**Required pressure for a given lattice parameter a of MgCdSn2S4 (Cmmm)**

I want to know at what pressure the lattice parameter a of MgCdSn2S4 (Cmmm) comes to 7.7792 Å, within 0.0100 Å, and I determine this from PBE calculations run in VASP 6.6.1. I can run the calculation at 0, 2, 4, 6 and 8 GPa and at no other setting.

At 0 GPa the result is 7.9671 Å.

It is known that pressure usually shortens the lattice parameters. The value I have is too high, so I stepped to 2 GPa on the appropriate side and obtained 7.8966 Å.

From the last two runs, a linear estimate points to about 5.3 GPa, so I chose 6 GPa as the nearest available setting. It gives 7.7724 Å.

This value is acceptable, and I stopped the search.